Tuning the volume per atom of Zn2SeS (P3m1) by pressure

At which pressure does the volume per atom of Zn2SeS (P3m1) reach 20.73 Å³, within 0.04 Å³? PET-OMat-S+D3(BJ) calculations in UPET are used to find out. Calculations are available only at 0, 1, 2 and 3 GPa.

The first run, at 0 GPa, gives 21.04 Å³.

The current value is too high. It is known that pressure lowers the volume per atom. Accordingly, 1 GPa comes next and yields 20.74 Å³. The tolerance is met, and the search concludes.